For LiNO3 (R-3c), find the strain along [11-20] under uniaxial stress at which the volume per atom comes to 9.54 Å³ within 0.01 Å³. Each run is a calculation with PET-MAD-S 1.6 in UPET. Results can be obtained for -0.5, 0, +0.5 and +1 %, and for no other settings.

Run one is made at 0 % and gives 9.49 Å³. Known from physics: stretching a crystal usually gives it more volume. With the current value too low, the search moves to +0.5 % and obtains 9.52 Å³. A straight line through the last two runs reaches the target at about +0.83 %. The nearest available setting is +1 %, which gives 9.55 Å³. Since this lies within the tolerance of the target value, no further runs are needed.